At which biaxial strain in the (001) plane does the in-plane stress of In2Pt (antifluorite) reach -2.72 GPa, within 0.30 GPa? We answer this with PBEsol calculations in VASP. Only the settings -2, -1, +1 and +2 % are admissible for the calculations.

At -1 %, the initial calculation yields -1.25 GPa.

-2 % is chosen next because the value is too high and more stretching needs more tensile stress. This run gives -2.54 GPa.

The result is close enough to the target of -2.72 GPa, so no further runs are needed.